## Matching a desired formation energy within crystals of space group R3

The aim is to find, among 11 crystals of space group R3, a crystal whose formation energy is -1.5585 eV/atom within 0.0500 eV/atom. Each candidate is calculated in turn with rev-vdW-DF2 in VASP 6.6.1. The mean atomic mass is available for all candidates and appears in the following table.

```
candidate	mean atomic mass (u)
Ni2P2Se3S3	51.24
CrFeBr6	73.41
MnSnCl6	48.29
ScFeCl6	39.19
LiTaAuCl6	66.40
LiTaAuBr6	96.03
Mo2GeSnTe6	114.88
Ni2Bi2Se3S3	86.84
TiFeCl6	39.55
TiPtMoSe6	90.30
LiTaAuI6	127.36
```

For crystals of space group R3, earlier results link the mean atomic mass to the formation energy. Those with a higher mean atomic mass mostly have a higher formation energy. The search makes use of this trend. The first candidate is Ni2P2Se3S3, with a formation energy of -0.2324 eV/atom. The value lies above the target. The next choice is ScFeCl6, with a lower mean atomic mass of 39.19 u. It gives -1.5642 eV/atom. This value is within the tolerance. The search ends with this crystal, after two runs.